The effective hole mass of 10 crystals that contain tellurium is not yet known. One with 0.211 mₑ, within 0.010 mₑ, is wanted. They are calculated one at a time with optB88-vdW in VASP 6.6.1. All calculations start from structures relaxed with PBEsol. The candidates and their minimum direct gaps from earlier calculations are listed in the table.

| candidate | structure | minimum direct gap (eV) |
|---|---|---|
| Ga2Te5 | I4/m | 0.710 |
| In2Te5 | I4/m | 0.794 |
| Mg3Te2S | P-3m1 | 1.345 |
| B2Te5 | I4/m | 0.939 |
| Zn6Te5Se | P3m1 | 0.656 |
| Ge5Te2Se2S | Cm | 0.372 |
| CsLiTe | P4/nmm | 2.301 |
| Cd6Te5Se | P3m1 | 0.355 |
| Ga2Tl2Te3Se | Fmm2 | 0.337 |
| NaLiTe | P4/nmm | 2.448 |

In crystals that contain tellurium, minimum direct gap and effective hole mass mostly rise together, according to earlier results. So a larger minimum direct gap points to a larger effective hole mass. This guides the choice.

The search starts with B2Te5, whose effective hole mass is 0.301 mₑ. The result lies above the target. Next is Zn6Te5Se, with a smaller minimum direct gap of 0.656 eV. It gives 0.217 mₑ. With 0.217 mₑ, Zn6Te5Se meets the target of 0.211 mₑ.